We determine, with PBE+D4 calculations in CP2K 2026.2, the strain along [0001] under uniaxial stress that brings the mean nearest-neighbour distance of AlInAs2 (R3m) to 2.4905 Å within 0.0010 Å. The available settings are limited to -3.6, -2.4, -1.2 and 0 %.

The search begins at 0 %, with a result of 2.5125 Å. It is known that stretching a crystal usually moves its atoms apart. With the value so far too high, the search moves to -1.2 %, which yields 2.5044 Å. A linear estimate from the last two runs places the target near -3.3 %. The closest setting that can be run is -3.6 %, and it gives 2.4900 Å. The result lies within the tolerance, so the search stops here.

The table below lists all runs described above, in the order in which they were performed.

```
strain (%)  mean nearest-neighbour distance (Å)
0                                        2.5125
-1.2                                     2.5044
-3.6                                     2.4900
```